The task was to find which of 13 bismuth-doped crystals had a substitution energy of 2.38 eV, within 0.10 eV. The substitution energy was calculated with rev-vdW-DF2 in VASP for one candidate at a time.

We started from the change in volume per atom of the candidates, which earlier calculations had already provided, as given below.

| candidate | crystal structure | defect | change in volume (%) |
|---|---|---|---|
| TiMo3Te5Se3 | P3m1 | Bi-doped, cell of 36 atoms | 1.340 |
| Sn4Se5S3 | Cm | Bi-doped, cell of 24 atoms | 0.864 |
| Mo2TeS3 | P3m1 | Bi-doped, cell of 24 atoms | -0.087 |
| Mo2Te2SeS | P3m1 | Bi-doped, cell of 24 atoms | 4.944 |
| TaWSe3S | P3m1 | Bi-doped, cell of 24 atoms | 3.091 |
| GeSiC2 | P-6m2 | Bi-doped, cell of 36 atoms | 6.426 |
| GeSb2Se4 | R3m | Bi-doped, cell of 28 atoms | 0.929 |
| TiPtTe2Se2 | P-3m1 | Bi-doped, cell of 24 atoms | 5.033 |
| WMoTe3Se | P-3m1 | Bi-doped, cell of 36 atoms | -0.025 |
| Sn2PbO3 | P4/nmm | Bi-doped, cell of 24 atoms | -2.887 |
| WSeS | P-6m2 | Bi-doped, cell of 24 atoms | 5.223 |
| HfTaTe4 | P2/m | Bi-doped, cell of 24 atoms | -0.155 |
| TaMoSeS3 | P3m1 | Bi-doped, cell of 24 atoms | 2.504 |

For bismuth-doped crystals, earlier results had shown that the change in volume per atom and the substitution energy mostly rose together, with a larger change in volume per atom giving a higher substitution energy. We relied on this when choosing.

1. The first candidate was Bi-doped Sn4Se5S3, whose substitution energy came out at 0.93 eV.
2. That was too low, so a crystal with a larger change in volume per atom came next: Bi-doped TaWSe3S, whose change in volume per atom was 3.091 %. It gave 2.77 eV.
3. The last two results, joined by a straight line, suggested a change in volume per atom of about 2.619 %. The next run was therefore for Bi-doped TaMoSeS3, at 2.504 %, and gave 2.37 eV.

That result matched 2.38 eV within the tolerance, so the search stopped after three runs.